Finding the biaxial strain in the (0001) plane that gives Si2Ge3 (R-3m) the wanted in-plane stress

To find the biaxial strain in the (0001) plane that gives Si2Ge3 (R-3m) an in-plane stress of 2.5 GPa (within 0.5 GPa), I ran LAMMPS 22 Jul 2025 with Tersoff at several settings. The calculations can only be done at -2.4, -1.2, +1.2 and +2.4 %, so those are the values to pick from.

The first run, at −1.2 %, gave −2.5 GPa.

The value so far is too low. We know that more stretching needs more tensile stress. So I tried +2.4 % next. It gives 4.4 GPa.

From the last two runs, a linear estimate gives roughly +1.4 %. So I ran +1.2 %, the nearest setting. That gave 2.3 GPa.

This lies within the tolerance of the target. The search took three runs.